Here there are 9 crystals that contain niobium, and the goal is the one whose minimum direct gap comes to 2.6 eV, within 0.1 eV. Each candidate is calculated separately with G0W0@PBE, using VASP. Before any of this, the structures had been relaxed with a different method, PBEsol. For every candidate the mean atomic mass is already known, and here it is:

| candidate | structure | mean atomic mass (u) |
|---|---|---|
| SrNb2O6 | P4/mmm | 41 |
| NbBiO4 | Cmmm | 61 |
| NbIn2SbO8 | P2 | 48 |
| NbTl3Se4 | I-43m | 128 |
| Rb2KNbO8 | I-42m | 36 |
| YNbSi2O8 | I-4 | 30 |
| Ba2NbAlO6 | Fm-3m | 49 |
| Rb2TaNbO6 | Fm-3m | 54 |
| NbAlO4 | P-4m2 | 31 |

For crystals that contain niobium, earlier results show that the mean atomic mass and the minimum direct gap mostly move in opposite directions, with a higher mean atomic mass going along with a smaller minimum direct gap, and that guides the search.

The first candidate is Rb2KNbO8, with a minimum direct gap of 5.8 eV.

The value lies above the target. A crystal with a higher mean atomic mass should help, so NbTl3Se4 (128 u) is next, giving 2.6 eV.

That settles it: this crystal is the one we were looking for.